This search goes through 8 crystals of space group I-4 looking for an isotopically pure lattice thermal conductivity at 300 K of 7.4 W/(m K), within 1.0 W/(m K). We run PBEsol in the unnamed plane-wave code on one candidate at a time. We already have the transverse speed of sound for all candidates from earlier work, as follows.

| candidate | transverse speed of sound (km/s) |
|---|---|
| Al4GaAs5 | 3.16 |
| ZnAu2GeTe4 | 1.59 |
| Zn2SiGeSb4 | 2.37 |
| ZnCu2GeSe4 | 2.29 |
| Zn2GeSnAs4 | 2.55 |
| Al4GaP5 | 4.16 |
| GaCuHg2S4 | 1.95 |
| Al4GaN5 | 5.48 |

For crystals of space group I-4, past results suggest that a higher isotopically pure lattice thermal conductivity at 300 K usually comes with a higher transverse speed of sound. We pick candidates with that in mind.

We began with Al4GaP5, whose isotopically pure lattice thermal conductivity at 300 K comes out at 36.3 W/(m K).

The value is too high, so we went for Al4GaAs5, which has a lower transverse speed of sound of 3.16 km/s. It gives 38.9 W/(m K).

The rule of thumb did not hold for Al4GaAs5, whose result is further from the target. Other factors besides the transverse speed of sound play a part, so we keep going. To bring the value down to the target, we chose a crystal with a lower transverse speed of sound, namely GaCuHg2S4 at 1.95 km/s. The result is 1.7 W/(m K).

A linear estimate from the last two results points to a transverse speed of sound near 2.14 km/s. The nearest remaining candidate is ZnCu2GeSe4 (2.29 km/s), which gives 7.5 W/(m K).

That matches the target of 7.4 W/(m K), so this crystal is our answer and the search is done.